We look among 9 crystals of space group I-42d for one with a band gap of 1.528 eV, within 0.090 eV. Each candidate is calculated separately with PBEsol in VASP. Keep in mind that the geometries come from a PBE relaxation carried out beforehand.

As a guide we use the mean atomic mass, known for all candidates and listed below.

```
candidate  mean atomic mass (u)
GeSe2                        77
SnSe2                        92
ZnGeP2                       50
Si3Sn                        51
Ga2BiSb                     118
AgBS2                        46
LiBS2                        20
CuBS2                        35
SiSe2                        62
```

Among crystals of space group I-42d, a higher mean atomic mass has so far mostly gone with a smaller band gap. This guides the choice of the next candidate.

We start with SnSe2 and obtain 1.226 eV. With the value too low, the next choice is GeSe2, which has a lower mean atomic mass of 77 u and gives 1.556 eV. This is the crystal that meets the target of 1.528 eV, so the search is complete.